Searching crystals of three elements for one with the wanted shear modulus

Among 10 crystals of three elements, the aim was to find one whose shear modulus is 88.3 GPa, give or take 4.0 GPa. Each candidate was calculated in turn with PET-OMat-S, using UPET.

From earlier calculations, the mean nearest-neighbour distance of each candidate is as follows:

<table>
<tr><th>candidate</th><th>mean nearest-neighbour distance (Å)</th></tr>
<tr><td>TiTaRu2 (P2/m)</td><td>2.66</td></tr>
<tr><td>W3MoO12 (P4/mmm)</td><td>1.92</td></tr>
<tr><td>AuRuGe2 (Pmn2_1)</td><td>2.51</td></tr>
<tr><td>Ca4Te3Se (Pm-3m)</td><td>3.15</td></tr>
<tr><td>CoPdPt (P3m1)</td><td>2.62</td></tr>
<tr><td>TaAgN2 (R-3m)</td><td>2.11</td></tr>
<tr><td>FePdB2 (Imma)</td><td>2.00</td></tr>
<tr><td>Co5Ag6Au (P3m1)</td><td>2.64</td></tr>
<tr><td>Al5AsP4 (I-4)</td><td>2.39</td></tr>
<tr><td>CrMoB4 (P-6m2)</td><td>1.90</td></tr>
</table>

Within crystals of three elements, earlier results point to a lower shear modulus for those with a larger mean nearest-neighbour distance in most cases, so I used that as a guide. Co5Ag6Au was calculated first and gave a shear modulus of 33.0 GPa. With the result too low, I turned to Al5AsP4, which has a smaller mean nearest-neighbour distance (2.39 Å), and obtained 45.4 GPa. The value falls short, which calls for a smaller mean nearest-neighbour distance. TaAgN2, with 2.11 Å, gave 50.7 GPa. Being below the target, this pointed towards a smaller mean nearest-neighbour distance, so I took CrMoB4 next, with a mean nearest-neighbour distance of 1.90 Å, and got 222.3 GPa. Drawing a straight line through the two latest results gives about 2.06 Å for the mean nearest-neighbour distance. FePdB2, at 2.00 Å, is the nearest of the remaining crystals, and its result was 88.5 GPa. This crystal fits the target, so no further candidates needed checking.